### Debye temperature across crystals that contain oxygen: a search for a target value

Among 11 crystals that contain oxygen, we look for a Debye temperature of 239.27 K within 20.00 K, computing each candidate with r2SCAN+rVV10 in the unnamed code. The following table gives the mean nearest-neighbour distance of the candidates, as obtained in earlier calculations.

```
candidate           mean nearest-neighbour distance (Å)
ScInO3 (R-3)                                      2.073
Y2Si2O7 (P2_1/c)                                  1.738
SrHfAl2O6 (P4/mmm)                                1.970
In2Ag3BiO6 (C2/m)                                 2.114
BaHgO2 (R-3m)                                     2.140
ScAlGa2O6 (P-6m2)                                 1.945
WPbO4 (I4_1/a)                                    1.921
AlInCu2O4 (P-3m1)                                 1.892
MgSiO3 (R3c)                                      1.801
Y2Si2O7 (P2_1/m)                                  1.723
MgCoO3 (R-3)                                      1.883
```

Among crystals that contain oxygen, a larger mean nearest-neighbour distance has mostly gone together with a lower Debye temperature in earlier results, and the search makes use of this. For ScAlGa2O6, the first candidate, we obtain a Debye temperature of 533.06 K. The result lies above the target. We move to a larger mean nearest-neighbour distance and choose In2Ag3BiO6 (2.114 Å), which yields 247.76 K. This crystal matches the target of 239.27 K, and the search stops after two runs.